Selecting from crystals of space group I-4 by minimum direct gap

Find which of 11 crystals of space group I-4 has a minimum direct gap within 0.100 eV of 3.344 eV. Each candidate is calculated in turn, using PBEsol in VASP.

The following table lists the formation energy for each candidate, taken from earlier calculations.

| candidate | formation energy (eV/atom) |
|---|---|
| ZnHgSnS4 | -0.423 |
| TlAsO4 | -0.981 |
| ScPO4 | -2.905 |
| CaZrHfPbO6 | -3.010 |
| BaSrWMoO8 | -2.665 |
| Cd4SiSnO8 | -1.532 |
| Si4GeC5 | -0.145 |
| BaMgWMoO8 | -2.423 |
| LiGeBSe4 | -0.429 |
| Al2HgTe4 | -0.338 |
| BaCaWMoO8 | -2.638 |

We are guided by earlier results for crystals of space group I-4: where the formation energy is higher, the minimum direct gap is mostly smaller.

We begin with Cd4SiSnO8, which gives 0.964 eV.

Too low. We therefore take CaZrHfPbO6, whose formation energy is lower (-3.010 eV/atom), and obtain 3.334 eV.

This crystal therefore meets the requirement, which ends the search.